Screening bromine-doped crystals by maximum gap near the Fermi level

Which crystal, of 10 bromine-doped crystals, reaches a maximum gap near the Fermi level of 4.629 eV, within 0.070 eV? Candidates are calculated singly with PBEsol in the unnamed plane-wave code.

The table lists the distance to the site's neighbours of each candidate, taken from earlier calculations.

```
candidate     crystal structure                             defect  mean distance to neighbours (Å)
Ag5PS4Cl2                  Amm2         Br-doped, cell of 36 atoms                             2.68
Ga2Ag2TeS3                   C2         Br-doped, cell of 32 atoms                             2.76
SrTiO3         cubic perovskite         Br-doped, cell of 40 atoms                             2.32
LiNbO2                 P6_3/mmc         Br-doped, cell of 32 atoms                             2.98
MgBe4Se4S                  Imm2         Br-doped, cell of 50 atoms                             2.57
NaSbSe2                    R-3m         Br-doped, cell of 64 atoms                             3.04
LiH3C3N3ClO3                R3m         Br-doped, cell of 56 atoms                             2.14
Rb3Cr2Cl9              P6_3/mmc         Br-doped, cell of 28 atoms                             2.56
GeO2                   P4_12_12         Br-doped, cell of 24 atoms                             2.60
Zr3HfSe8                      –  Br-doped, sheet, cell of 36 atoms                             2.88
```

In earlier results for bromine-doped crystals, distance to the site's neighbours and maximum gap near the Fermi level mostly move in opposite directions. A candidate with a larger distance to the site's neighbours is therefore expected to have a smaller maximum gap near the Fermi level.

The first candidate is Br-doped Zr3HfSe8, with a maximum gap near the Fermi level of 0.751 eV.

Since the value is too low, Br-doped SrTiO3 is tried next for its smaller distance to the site's neighbours of 2.32 Å. It gives 1.750 eV.

The result falls short of the target, so a crystal with a smaller distance to the site's neighbours follows. Br-doped LiH3C3N3ClO3, with 2.14 Å, gives 4.589 eV.

A match. Search finished after three runs.